Our question is which of 8 crystals with the zinc-blende structure has a lattice parameter a equal to 5.465 Å, within a tolerance of 0.060 Å. We answer it by calculating one candidate at a time, with PBE in VASP 6.6.1.

The following table lists the known mean atomic mass of each crystal.

| candidate | mean atomic mass (u) |
|---|---|
| NaI | 74.95 |
| HgSe | 139.78 |
| TiSi | 37.98 |
| HgS | 116.33 |
| MgO | 20.15 |
| LuSc | 109.96 |
| LiTi | 27.40 |
| HgTe | 164.09 |

Earlier results for crystals with the zinc-blende structure show that those with a higher mean atomic mass mostly have a larger lattice parameter a. We use this trend to guide our choice.

We begin with MgO. Its lattice parameter a comes out as 4.604 Å. This is too low, so we next choose a crystal with a higher mean atomic mass: NaI, whose mean atomic mass is 74.95 u. It gives 7.164 Å. The last two results define a straight line, which reaches the target at a mean atomic mass of approximately 38.58 u. The remaining candidate nearest to this is TiSi, with 37.98 u, and it gives 5.783 Å. From a straight line through the last two results we estimate a mean atomic mass of about 29.47 u. The best match among the remaining crystals is LiTi (27.40 u), for which we find 5.486 Å. This is the crystal we were looking for, and the search ends here after four runs.